ReMoTe2S2 (P3m1): which biaxial strain in the (0001) plane gives a density of 8.61 g/cm³, to within 0.02 g/cm³? Calculations with PBE+D3(BJ) in GPAW should answer this. The available settings are -2, -1, 0, +1 and +2 %. No runs are possible between or beyond them.

The first calculation, at 0 %, comes out at 8.37 g/cm³. -2 % next, because the value is too low and stretching a crystal usually lowers its density. Result: 8.60 g/cm³. This is close enough to 8.61 g/cm³, so the search ends here, after two runs.